# Screening crystals of four elements for a given Young's modulus

Which of 11 crystals of four elements has a Young's modulus of 392.36 GPa, within 10.00 GPa? The Young's modulus is calculated with PBEsol in the unnamed code, one candidate at a time. The table below collects the volume per atom for every candidate, as found in earlier calculations.

```
candidate            volume per atom (Å³)
AlGa3Bi3P (Pmm2)                    28.46
Bi2IBrO2 (Pmn2_1)                   23.26
Ga2AgAuO4 (P-6m2)                   11.94
YSc2InN4 (I4/mmm)                   12.38
K2MnCoF6 (P4/mmm)                   13.74
MnGaNiRh (Pmmm)                     12.68
ZrHfTi2N4 (Pmm2)                    10.47
Sc2Al3GaN6 (C2/m)                    9.46
GaAuSiSe4 (I-4)                     24.16
Sc4PdPt3Sb4 (P-43m)                 20.91
Sc7Ga5Ge6O30 (P1)                   11.98
```

Earlier results for crystals of four elements show that those with a larger volume per atom mostly have a lower Young's modulus. This guides the choice of the next candidate.

The search begins with MnGaNiRh, whose Young's modulus is 204.82 GPa. Below the target. Next is Sc2Al3GaN6, with a volume per atom of 9.46 Å³, which is smaller. The calculation gives 396.98 GPa. The result is within the tolerance. This is the crystal we were searching for.